# A worked search: Fermi velocity across elemental crystals

The task is to find a crystal with a Fermi velocity of 12.3 ×10⁵ m/s among 11 elemental crystals. A result within 0.5 ×10⁵ m/s counts. We run RPBE in GPAW, one candidate at a time.

Each candidate's volume per atom is known from earlier calculations. The table lists them.

| candidate | structure | volume per atom (Å³) |
|---|---|---|
| Ir | fcc | 14.62 |
| Co | fcc | 11.29 |
| Fe | bcc | 11.80 |
| Sb | Pm-3m | 30.84 |
| Ni | bcc | 11.28 |
| Nb | bcc | 18.33 |
| Al | fcc | 16.81 |
| Ru | bcc | 14.41 |
| Ta | bcc | 18.62 |
| V | bcc | 13.89 |
| Sb | bcc | 27.66 |

We can use a trend seen in elemental crystals. Those with a larger volume per atom mostly have a higher Fermi velocity.

We start with Nb. The result is 5.4 ×10⁵ m/s.

With the result below the target, the search moved to Sb (bcc), whose volume per atom is larger at 27.66 Å³, and obtained 13.8 ×10⁵ m/s.

Since the value exceeds the target, the next candidate should have a smaller volume per atom. This is Ta, at 18.62 Å³, which yields 5.7 ×10⁵ m/s.

After three runs, the search stops here. The results so far and the search rule point to a volume per atom between 18.62 Å³ and 27.66 Å³. None of the untried candidates has a value in that range. The closest result was that of Sb (bcc), at 13.8 ×10⁵ m/s.